Problem: find the strain along [001] under uniaxial stress at which the band gap of SiO2 (rutile) reaches 5.206 eV within 0.020 eV. The band gap is calculated with PBEsol in FLEUR. Only the settings 0, +1, +2 and +3 % can be computed.

The search begins at 0 %, where the value obtained is 5.325 eV.

An extreme setting was used first and gave a value above the target. The search is thus confined to the settings on the opposite side, of which +2 % is taken next. It yields 5.067 eV.

The linear estimate based on the last two runs is +0.9 %. At +1 %, the nearest setting available, the result is 5.196 eV.

The tolerance is met, and no further runs are needed. The search took three runs.